Screening crystals that contain molybdenum by Fermi velocity

Which of the 8 crystals that contain molybdenum has a Fermi velocity of 5.991 ×10⁵ m/s, give or take 0.100 ×10⁵ m/s? I checked one candidate at a time with LDA calculations in SIESTA. The crystal structures were relaxed with PBEsol before these calculations.

For guidance I had the mean atomic mass of all candidates already, as in this table.

```json
[
  {"candidate": "WMo2", "structure": "Fmmm", "mean atomic mass (u)": 125.25},
  {"candidate": "FeMo", "structure": "Cmme", "mean atomic mass (u)": 75.90},
  {"candidate": "WMoN2", "structure": "Imm2", "mean atomic mass (u)": 76.95},
  {"candidate": "TiMoN2", "structure": "R-3m", "mean atomic mass (u)": 42.96},
  {"candidate": "VMoN2", "structure": "P4/mmm", "mean atomic mass (u)": 43.73},
  {"candidate": "RhMo3", "structure": "P-6m2", "mean atomic mass (u)": 97.69},
  {"candidate": "W2Mo", "structure": "CdI2 type", "mean atomic mass (u)": 154.54},
  {"candidate": "WMoC2", "structure": "Pmm2", "mean atomic mass (u)": 75.95}
]
```

Among crystals that contain molybdenum, a higher mean atomic mass has mostly gone with a higher Fermi velocity in earlier results. That steered which candidate I picked next.

1. WMo2 came first and gave 7.391 ×10⁵ m/s.
2. The value was above the target. Going to a lower mean atomic mass meant WMoN2, at 76.95 u, which gave 5.929 ×10⁵ m/s.

That matches the target of 5.991 ×10⁵ m/s, so the search among the crystals ended here after two runs.